Using PBE in CP2K 2026.2, we search for the biaxial strain in the (10-10) plane that brings the minimum direct gap of BaAg2S2 (P-3m1) to 0.808 eV, accepting any result within 0.009 eV. We did not relax the structures with the same method. They had been relaxed with PBEsol before these calculations. We can run the calculation at -3, -1.5, 0, +1.5 and +3 %, but not at settings between these values.

The first run, at 0 %, gives 0.967 eV.
Too high, and with one run we do not know in which direction to change the setting. The second run, at -3 %, gives 0.985 eV.
The last step went the wrong way, so the next run is at +3 %, on the other side. It gives 0.805 eV.
This result is inside the tolerance, so the search is complete.

All runs mentioned above appear in the table below, in the same order in which they were made.

```
strain (%),minimum direct gap (eV)
0,0.967
-3,0.985
3,0.805
```